At which isotropic strain does TaN (rock salt) reach a volume per atom of 10.53 Å³, within 0.02 Å³? I worked this out with PBE calculations in the unnamed code. Keep in mind that the calculations can only be done at -2.44, -1.91, -1.62, -1.45, -0.74, -0.56, 0, +0.31, +2.24, +3.04 and +3.78 %.

The run at +2.24 % came first, with 11.52 Å³. With the current value too high, and given that a stretched lattice has more volume per atom, the sensible next step was 0 %. It produced 10.78 Å³. A linear estimate from the last two runs gives about -0.76 %. Running at -0.74 %, the nearest setting available, gave 10.54 Å³. This lands close enough to the target of 10.53 Å³, and the search ended after three runs.